The question is which of 12 crystals of space group R3m has a formation energy of -0.858 eV/atom, within 0.060 eV/atom. The formation energy is calculated with PBEsol in SIESTA 5.4.2, one candidate after the other. Below is the mean nearest-neighbour distance for each candidate. These values come from earlier calculations.

\begin{tabular}{lr}
\hline
candidate & mean nearest-neighbour distance (Å) \\
\hline
TiCdP2 & 2.3758 \\
CdSiN2 & 1.8395 \\
WMoGe & 2.6678 \\
HfTa2NbC4 & 2.2347 \\
K2TaNbO6 & 2.1160 \\
Zn3Cd2Te3Se2 & 2.6278 \\
Li4InAu2Sn & 2.7963 \\
GaAg3Au3Sb & 2.7938 \\
BeGeAs2 & 2.2999 \\
CuSnSb2 & 2.6207 \\
MnHgTe2 & 2.7332 \\
TiNbCN & 2.1502 \\
\hline
\end{tabular}

The search relies on a rule for crystals of space group R3m. From earlier results, those with a larger mean nearest-neighbour distance mostly show a higher formation energy.

The search begins with CuSnSb2, which gives 0.232 eV/atom. The result is above the target. Next is HfTa2NbC4, whose mean nearest-neighbour distance is smaller, at 2.2347 Å. It gives -0.821 eV/atom. This crystal meets the target of -0.858 eV/atom. The search ends here.